Target film height of WMoSe4 (single layer): determination of the required biaxial strain in its plane

For WMoSe4 (single layer), the biaxial strain in its plane giving a film height of 3.245 Å within 0.007 Å is located with LDA calculations in VASP. Only 0, +1.5, +3 and +4.5 % are supported as settings for new runs.

At 0 %, a value of 3.330 Å is obtained.

With the end of the range already tried and found too high, the remaining settings all lay on one side. Of these, +1.5 % was chosen next. It gave 3.293 Å.

Linear estimation from the last two runs gives about +3.4 %. The run is made at +3 %, the closest available, with the result 3.259 Å.

Continuing in the same direction, a run at +4.5 % gives 3.226 Å.

No setting meets the target. The target of 3.245 Å lies between the results for the neighbouring settings +3 % and +4.5 %, but neither result is within the tolerance. The closest is +3 %, with 3.259 Å. A straight-line interpolation between the two reaches the target at about +3.6 %.